At which biaxial strain in the (100) plane does Y2ScInN4 (C2/m) reach a mean nearest-neighbour distance of 2.37 Å, within 0.01 Å? I worked this out with PBE calculations in Quantum ESPRESSO. Runs are possible at -1, 0, +1 and +2 % and at no setting in between.

The run at 0 % came first, with 2.34 Å.

With the current value too low, and given that stretching a crystal usually moves its atoms apart, the sensible next step was +2 %. It produced 2.37 Å.

Since that falls inside the tolerance, no further runs were needed. In total it took two runs.